The task is to find, among 8 films with (11-20) faces, one with an ionisation energy of 5.7 eV within 0.1 eV. Candidates are calculated one after another using PBE+D3(BJ) in GPAW 26.7.0. Structural relaxation was done beforehand, with LDA. The table below lists the band gap of every candidate, taken from earlier calculations.

| candidate | crystal structure | film | band gap (eV) |
|---|---|---|---|
| SrAgAs(11-20) | P6_3/mmc | 8.9 Å | 0.284 |
| ZnCdSe2(11-20) | R3m | 8.1 Å | 1.690 |
| AlInAsP(11-20) | R3m | 8.1 Å | 1.296 |
| SiGeSn2(11-20) | R3m | 8.4 Å, H-capped | 0.873 |
| GaInBiAs(11-20) | P3m1 | 8.7 Å | 0.783 |
| GaAlP2(11-20) | P3m1 | 3.8 Å | 2.098 |
| GaInAsP(11-20) | R3m | 8.1 Å | 1.208 |
| RbLiO(11-20) | P6_3/mmc | 6.8 Å | 0.925 |

In earlier results for films with (11-20) faces, crystals with a larger band gap have usually had a higher ionisation energy. The search makes use of this trend.

Our first candidate, RbLiO(11-20), gives 2.0 eV.

This is too low, so the next candidate should have a larger band gap: GaAlP2(11-20), with 2.098 eV. It gives 5.7 eV.

That matches the target of 5.7 eV within the tolerance, and the search is complete after two runs.